Going through crystals that contain nitrogen for one with the wanted density

Task: among 15 crystals that contain nitrogen, find one with a density of 5.35 g/cm³ to within 0.20 g/cm³. Candidates are calculated one after another with r2SCAN in the unnamed plane-wave code.

The mean atomic mass of each candidate is already known:

```
candidate   structure  mean atomic mass (u)
Ga3InN          Pm-3m                    68
BePbN2          I-42d                    61
In3As2N        Cmc2_1                    85
Zr5HfAl2N2       Amm2                    72
LaN          wurtzite                    76
YScN2          P4/mmm                    40
Sr6CSN2        P4/mmm                    60
ScTiN2         P4/mmm                    30
Y2AlN3         P6_3mc                    41
Sc2Al2InN5       C2/m                    33
ZrNb2CN2         Imm2                    53
MgGeN2         Pna2_1                    31
Ta2V2CN3         Fmm2                    65
Gd4BiSbN4      P4/mmm                   102
GaIn3N4           R3m                    59
```

Earlier results for crystals that contain nitrogen show that those with a higher mean atomic mass mostly have a higher density, which helps pick the next candidate.

We started with LaN. Its density comes out at 5.79 g/cm³.

The last result is above the target, so the search moves to a lower mean atomic mass. Zr5HfAl2N2, with 72 u, gives 6.86 g/cm³.

Not what the rule of thumb predicted: Zr5HfAl2N2 is further off. Mean atomic mass isn't everything here. On to the next. Since the value exceeds the target, the next candidate is ZrNb2CN2, whose mean atomic mass is lower at 53 u. Its result is 7.68 g/cm³.

The result for ZrNb2CN2 goes against the guide, so there is more at play than mean atomic mass. We keep going. Since the value exceeds the target, the next candidate is ScTiN2, whose mean atomic mass is lower at 30 u. Its result is 4.85 g/cm³.

From a straight line through the last two results, we'd want a mean atomic mass near 34 u. Sc2Al2InN5 comes nearest (33 u) and gives 5.22 g/cm³.

This is the crystal we were looking for, found after five runs.